Finding the biaxial strain in the (110) plane at which CsTlF3 (Fm-3m) reaches a given minimum direct gap

We seek the biaxial strain in the (110) plane at which CsTlF3 (Fm-3m) has a minimum direct gap of 2.650 eV, to within 0.007 eV. The minimum direct gap is calculated with PBE using VASP 6.6.1. Consider only -1.6, -0.8, 0, +0.8 and +1.6 %, since runs at any other setting are not possible here.

Start with 0 %. The result is 2.591 eV. The result falls short of the target. With only one run the direction is unknown, so we calculate at -0.8 % as well and obtain 2.558 eV.

A straight line through the last two runs reaches the target at about +1.43 %. The nearest available setting is +1.6 %, which gives 2.647 eV. The value is accepted. In total, three runs were made.